To answer at which strain along [100] under uniaxial stress the minimum direct gap of Si3SnO8 (Cmmm) reaches 3.358 eV within 0.009 eV, runs with revPBE+D3(BJ) in Quantum ESPRESSO are carried out. Before these calculations, all structures were relaxed with PBEsol. Only the settings -1.2, 0, +1.2 and +2.4 % were available for the runs.

Starting at 0 %, the calculation gives 3.486 eV.

One run does not reveal in which direction a lower value lies, so a second run is made at -1.2 %. The result is 3.541 eV.

According to a linear estimate from the last two runs, the target lies near +2.8 %. The closest available setting, +2.4 %, gives 3.363 eV.

Since this result is close enough to the target of 3.358 eV, the search ends.